The share of In replaced by Al that brings the density of In3AsP2 (Cm) to 4.476 g/cm³ ± 0.100 g/cm³ is sought, using PBEsol in GPAW 26.7.0. Calculations can be set up at 0, 33.3, 50, 83.3 and 100 % and at no other settings.

At 0 %, the result is 5.095 g/cm³. The first run already used a setting at the end of the range, and its value came out too high. That leaves only the settings on one side of it, so the next run uses 50 %. It gives 4.106 g/cm³. A straight-line estimate gives about 31 %. The nearest setting, 33.3 %, yields 4.462 g/cm³. The result lies within the tolerance, and no further runs are needed.